**Finding the biaxial strain in the (100) plane that gives ZrSiTe (P4/nmm) its target density**

This memo tracks a search: for ZrSiTe (P4/nmm), what biaxial strain in the (100) plane brings the density to 6.657 g/cm³ within 0.007 g/cm³? Each run uses PBE+D3(BJ) in GPAW 26.7.0. We can run the calculations at -0.5, 0, +0.5 and +1 % and at no other settings.

We start at 0 % and get 6.710 g/cm³.

So far the result is too high. We know that stretching a crystal usually lowers its density, so that points to +0.5 % as the next setting. It gives 6.660 g/cm³. Good enough: it is inside the tolerance band around 6.657 g/cm³, so no further runs are needed.